Goal: a lattice parameter a of 3.241 Å (tolerance 0.050 Å) among 13 crystals with the wurtzite structure. Method: rSCAN in VASP, one candidate per run.

I list the candidates with their mean atomic mass, which was available before the search.

| candidate | mean atomic mass (u) |
|---|---|
| MgO | 20.2 |
| AlP | 29.0 |
| ZnO | 40.7 |
| GaN | 41.9 |
| ZnS | 48.7 |
| MgTe | 76.0 |
| BN | 12.4 |
| SiGe | 50.4 |
| InN | 64.4 |
| GaAs | 72.3 |
| ZnSe | 72.2 |
| InAs | 94.9 |
| AlN | 20.5 |

I guide the choice by a trend seen in earlier results for crystals with the wurtzite structure: those with a higher mean atomic mass mostly have a larger lattice parameter a. I began with InAs, whose lattice parameter a I calculated as 4.312 Å. To bring the value down, I picked ZnS, with a lower mean atomic mass (48.7 u), and got 3.804 Å. Since the value exceeds the target, I took MgO, whose mean atomic mass is lower at 20.2 u. The result was 3.279 Å. This is the crystal the search was meant to find, and no further candidates need checking.